The question here is which biaxial strain in the (0001) plane gives Zr2CN (R-3m) a mean nearest-neighbour distance of 2.323 Å, within 0.002 Å. I calculated it with PBEsol in VASP 6.6.1. I have -1.5, -0.75, 0, +0.75 and +1.5 % to choose from when setting up runs, and nothing in between.

I began with 0 % and got 2.305 Å. The result so far is too low. Since stretching a crystal usually moves its atoms apart, I moved to +0.75 %, which gives 2.314 Å.

By a straight line through the two latest results the target lies at about +1.50 %. At +1.5 %, the closest available, I get 2.322 Å. The target of 2.323 Å is met within the tolerance, and the search stops.